**Finding the biaxial strain in the (001) plane that gives SiGe (zinc blende) a chosen band gap**

Runs in PySCF with B3LYP are used to find the biaxial strain in the (001) plane at which the band gap of SiGe (zinc blende) comes to 1.802 eV, to within 0.010 eV. Geometries come from an earlier relaxation with PBEsol. Calculations are limited to -2.4, -1.6, -0.8 and 0 %.

The search begins at -0.8 %, which gives 1.706 eV. The value is below the target. With only one run the direction is unclear, so -1.6 % is tried next, giving 1.609 eV. The last two runs, joined by a straight line, point to about -0.01 %. The run is made at 0 %, the nearest setting, and gives 1.800 eV. That is within the tolerance, so the search ends here.